Using r2SCAN+D3(BJ)-ATM in the unnamed code, we seek the share of Sc replaced by Ti for which the lattice parameter a of ScN (rock salt) comes to 4.474 Å, allowing a tolerance of 0.002 Å. Only the settings 0, 3.7, 6.25 and 12.5 % were available for the calculations, and any answer must be drawn from them.

We begin at 6.25 %, which yields 4.465 Å. Since the value is too low and one point gives no direction, we try 12.5 % next, which yields 4.445 Å. Following a linear estimate of about 3.4 % from the last two runs, we take the closest available setting, 3.7 %, which gives 4.474 Å. The value is therefore acceptable, and the search concludes after three runs in total.